Among 14 crystals that contain germanium, one with a maximum zone-centre phonon frequency without LO shift of 818.1 cm⁻¹ (within 20.0 cm⁻¹) is sought. Candidates are calculated one after the other with MACE-MPA-0 in MACE.

For each candidate, the mean atomic mass is already available:

| candidate | structure | mean atomic mass (u) |
|---|---|---|
| TiIrRuGe | P4mm | 103.45 |
| Mg3Si2GeAs6 | P31m | 54.27 |
| SiGeSn2S8 | Imm2 | 49.55 |
| Si2Ge3PbN8 | Pm | 42.38 |
| CaCu2GeSe4 | I-4 | 69.46 |
| Ti3Pd2PtGe3 | Amm2 | 85.49 |
| Al2Pd9Ge | P4/mmm | 90.36 |
| LaMg2Ge2 | P-3m1 | 66.56 |
| La2PtGeO6 | R-3 | 64.15 |
| MgGe2TeO6 | Fm-3m | 39.32 |
| CoPt5Si5Ge | Pm | 103.95 |
| Ge2TeSe | R3m | 87.96 |
| Ba3GeO4 | Pm-3m | 68.58 |
| Ni3PtGe4 | R3 | 82.71 |

Earlier results for crystals that contain germanium indicate that those with a higher mean atomic mass mostly have a lower maximum zone-centre phonon frequency without LO shift, and the choice was guided by this.

1. The first candidate is Ba3GeO4, for which a maximum zone-centre phonon frequency without LO shift of 246.9 cm⁻¹ is obtained.
2. This is too low, so a crystal with a lower mean atomic mass is taken next: Si2Ge3PbN8, with a mean atomic mass of 42.38 u. It gives 828.2 cm⁻¹.

This crystal is thus the one that was sought, found after two runs.